Choice of share of O replaced by S for a target Young's modulus in WO3 (ReO3 type)

For WO3 (ReO3 type), the Young's modulus is to be brought to 233.4 GPa, within 10.0 GPa, by choice of share of O replaced by S. Each run is a calculation with vdW-DF-C09 in SIESTA. The calculations are restricted to the settings 0, 33.3, 66.7, 83.3 and 100 %.

The search begins at 66.7 %, where the value is 165.0 GPa. The value lies below the target. With only one run, the direction is unknown, so 83.3 % is tried next. It yields 116.5 GPa.

From the last two runs, a straight line puts the target near 43 %. Taking the closest setting, 33.3 %, gives 231.8 GPa. The deviation from the target 233.4 GPa is within the tolerance. The search ends here.